The aim is to find the strain along [001] under uniaxial stress giving BaZrN2 (P4/nmm) a volume per atom of 17.938 Å³, accurate to 0.020 Å³. Each run is a PBEsol calculation in GPAW 26.7.0. The runs are restricted to -1.5, 0, +1.5 and +3 %. No other settings can be used.

The search begins with a run at 0 %, giving 17.819 Å³. As stretching a crystal usually gives it more volume, and the result so far is too low, +1.5 % is tried next. It yields 17.948 Å³. That is close enough to the target of 17.938 Å³, and the search stops after two runs.